Candidate search for a given density of states near the Fermi level among crystals that contain aluminium

Target: a density of states near the Fermi level of 0.55 states/eV per atom, within 0.03 states/eV per atom, among 11 crystals that contain aluminium. Candidates are calculated one at a time with vdW-DF-cx in VASP. Before these calculations, all structures had been relaxed with PBEsol. Candidates and their known mean atomic mass:

\begin{tabular}{lr}
\hline
candidate & mean atomic mass (u) \\
\hline
Al5Rh (Amm2) & 39.64 \\
AlMo3 (Fm-3m) & 78.71 \\
AlCo (CsCl type) & 42.96 \\
Al3AsN2 (P3m1) & 30.65 \\
CeAlSn (I4\_1md) & 95.27 \\
AlCo (R-3m) & 42.96 \\
LaAl2Ni (Cmmm) & 62.89 \\
AlFe3 (Fm-3m) & 48.63 \\
Al3Pt2 (P-3m1) & 94.22 \\
Al4NiRu (R-3m) & 44.62 \\
AlOs3 (Fm-3m) & 149.42 \\
\hline
\end{tabular}

For crystals that contain aluminium, earlier results indicate that mean atomic masses and densities of states near the Fermi level mostly rise together. Candidates are chosen accordingly. First candidate: AlFe3. Its density of states near the Fermi level is 0.91 states/eV per atom. A candidate with a lower mean atomic mass should bring the value down. The next one is Al3AsN2, whose mean atomic mass is 30.65 u, and it gives 0.19 states/eV per atom. A straight line through the last two results puts the target at a mean atomic mass of about 39.64 u. Nearest among those left: Al5Rh (39.64 u), giving 0.40 states/eV per atom. From a straight line through the last two points, the target corresponds to a mean atomic mass of about 46.06 u. Al4NiRu, at 44.62 u, comes nearest among those left and yields 0.55 states/eV per atom. This crystal matches the target of 0.55 states/eV per atom. The search ends after four runs.